For In2SeS (P3m1), the number of layers giving a minimum direct gap of 1.53 eV within 0.08 eV is located with GLLB-SC calculations in GPAW. Prior to these calculations, the structures had been relaxed with PBE+D3(BJ). Calculations can be carried out only at 1, 2, 3 and 4 layers.

At 3 layers, a value of 1.83 eV is obtained. The value is too high. To find which way to go, a run at 2 layers is made, giving 2.24 eV.

The step was in the wrong direction. At 4 layers, on the opposite side, 1.58 eV is obtained. Since the target is reached within the tolerance, the search is complete.